# Screening crystals that contain carbon by minimum direct gap

The search asks which of 15 crystals that contain carbon has a minimum direct gap of 7.251 eV, within 0.200 eV. The minimum direct gap is calculated with HSE06@PBE in GPAW, one candidate at a time. Structural relaxation was done in a separate, earlier step with PBE+D3(BJ), and the values here were computed on the resulting structures. Before any calculation of the target property, the mean atomic mass of every candidate was already available, as listed below.

```
candidate,structure,mean atomic mass (u)
HgH4C4N2Cl2,C2/m,27.04
K4PbSeC,R3m,64.94
SiC,P6_3mc,20.05
GeSiC2,R3m,31.18
Si4SnC7,P-6,26.26
SiC,P6_3/mmc,20.05
LiH3CO3,Pna2_1,8.75
Si4GeC7,P-6,22.42
Sn2CO2,I-4m2,56.29
GeC,wurtzite,42.32
Si2CO2,I-4m2,20.04
GeSiC2,P-6m2,31.18
NaH4C3N3O4,P-1,11.27
K4PbCS,R3m,58.24
SiCO4,Cmmm,17.35
```

Earlier results for crystals that contain carbon show that those with a higher mean atomic mass mostly have a smaller minimum direct gap, and this guided the choice of candidates.

The search begins with GeSiC2 (P-6m2), and the calculation gives 2.308 eV.

The result is too low. A crystal with a lower mean atomic mass is chosen next, namely LiH3CO3, with 8.75 u, and the calculation gives 7.278 eV.

The target is met by LiH3CO3, with 7.278 eV. This took two runs in all.